Mo2C (CdI2 type): biaxial strain in the (10-10) plane required for a given strain normal to the plane

Problem: at which biaxial strain in the (10-10) plane does the strain normal to the plane of Mo2C (CdI2 type) reach −0.99 %, within 0.10 %? Calculations with WC in SIESTA 5.4.2 answer this. Runs can be carried out at -1.5, -0.75, +0.75 and +1.5 % and at no other setting.

A first calculation at +0.75 % returns −0.54 %. The last result is too high, and a crystal that is stretched in a plane usually gets thinner across it. Accordingly, +1.5 % is tried next. It yields −1.05 %. The result lies within the tolerance, and the search stops here, after two runs.